**Search among crystals with the antifluorite structure for a given minimum optical phonon frequency**

This search covers 13 crystals with the antifluorite structure, and the aim is a minimum optical phonon frequency of 141.3 cm⁻¹ within 10.0 cm⁻¹. Candidates are calculated one by one with PET-MAD-S 1.6 in UPET.

Already known for all candidates, the mean atomic mass is listed below.

```
candidate  mean atomic mass (u)
Mg2Pd                      51.7
Li2O                       10.0
In2Au                     142.2
Rb2Se                      83.3
Ga2Au                     112.1
In2Ge                     100.8
Ag2Pb                     141.0
Hf2Pd                     154.5
Rb2Te                      99.5
Mg2Sb                      56.8
Al2Pt                      83.0
Zn2Sn                      83.2
Li2S                       15.3
```

The choice draws on earlier results for crystals with the antifluorite structure: those with a higher mean atomic mass mostly show a lower minimum optical phonon frequency.

1. Starting with Li2O, the calculation gives 465.2 cm⁻¹.
2. The value lies above the target, so the search turns to a higher mean atomic mass and takes In2Au, at 142.2 u. This gives 107.9 cm⁻¹.
3. Linear estimation from the last two results suggests a mean atomic mass of about 129.8 u. With 141.0 u, Ag2Pb is the nearest candidate left. It yields 72.5 cm⁻¹.
4. Contrary to expectation, the value for Ag2Pb is further from the target, showing that the mean atomic mass is not the only factor. The search continues from here. With the result too low, Ga2Au is chosen for its lower mean atomic mass of 112.1 u. It yields 134.4 cm⁻¹.

Here the search stops, since this crystal meets the target within the tolerance.